Searching over the strain along [0001] under uniaxial stress for a target volume per atom in Ti3V2N5 (R-3m)

We look for the strain along [0001] under uniaxial stress that brings the volume per atom of Ti3V2N5 (R-3m) to 8.991 Å³, with a tolerance of 0.006 Å³, using PBEsol calculations in VASP 6.6.1. The runs are restricted to 0, +1, +2 and +3 %, and no other settings can be used.

The first calculation is made at +2 % and gives 9.032 Å³.
At this stage the value is too high. We know that stretching a crystal usually gives it more volume, so we move to +1 % and obtain 8.992 Å³.
The target of 8.991 Å³ is met within the tolerance, and the search ends here.